Calculations with PET-OMat-S in UPET were made, one candidate at a time, to find which of 11 crystals of space group Amm2 reached a density of 6.40 g/cm³, within 0.20 g/cm³.

The search made use of the mean atomic mass, known for every candidate, as listed in the following table.

```
candidate    mean atomic mass (u)
LuCoC2                       64.5
Zr2HfTi5N4                   54.7
Hf3VCN3                      80.1
Ti2TaNi3Ge3                  74.5
ZrTi7N4                      40.2
Ta2Cu2P3Cl3                  68.8
Ni4CuAuSn2                   91.6
Ta2Au2P3Cl3                  95.5
YScAlN3                      33.8
Ga4In4SbAs7                  86.5
ZrHf2Cr3N6                   57.4
```

For crystals of space group Amm2, a higher mean atomic mass had mostly coincided with a higher density in earlier results, so candidates were selected with this in mind.

The first candidate was ZrHf2Cr3N6, whose density came out as 8.98 g/cm³. The value exceeded the target, and YScAlN3, whose mean atomic mass of 33.8 u was lower, was calculated next. It gave 4.62 g/cm³. From the last two results, a straight line suggested a mean atomic mass of about 43.4 u. Among those left, ZrTi7N4 was nearest at 40.2 u, and its result was 5.16 g/cm³. Based on a linear estimate from the last two results, the target corresponded to a mean atomic mass of about 54.9 u. Next came Zr2HfTi5N4, the nearest remaining candidate (54.7 u), which gave 6.59 g/cm³. It was thus the crystal the search had aimed at, and no further candidates were examined.